## Finding the pressure that gives Na3InSe2 (Pmmm) the wanted lattice parameter c

This search looks for the pressure that brings the lattice parameter c of Na3InSe2 (Pmmm) to 8.15 Å, within 0.01 Å, using WC in SIESTA. Possible settings: 0, 0.5, 1 and 2 GPa only.

Run one is at 1 GPa and gives 8.26 Å. Next run: 2 GPa, chosen because the value is too high and pressure usually shortens the lattice parameters. It gives 8.14 Å. Close enough to 8.15 Å, and the search stops here. Between the runs, exactly 8.15 Å corresponds to about 1.917 GPa.